Which pressure gives SnO2 (rutile) a minimum direct gap of 3.173 eV? A deviation of up to 0.030 eV is accepted. The minimum direct gap is calculated with HSE06@PBE in GPAW. All crystal structures had been relaxed with PBEsol before these calculations. The available settings are 0, 4, 8 and 12 GPa. No others can be computed.

We start at 0 GPa and get 2.726 eV. The result is too low, and the first run sat at the edge of the range. So only one direction is left. Running 4 GPa gives 2.959 eV.

The linear estimate from the last two runs is about 7.7 GPa. We take 8 GPa, the nearest available, and obtain 3.178 eV. This meets the target, 3.173 eV, within the tolerance. The search took three runs.

The table lists all runs in the order they were made.

| pressure (GPa) | minimum direct gap (eV) |
|---|---|
| 0 | 2.726 |
| 4 | 2.959 |
| 8 | 3.178 |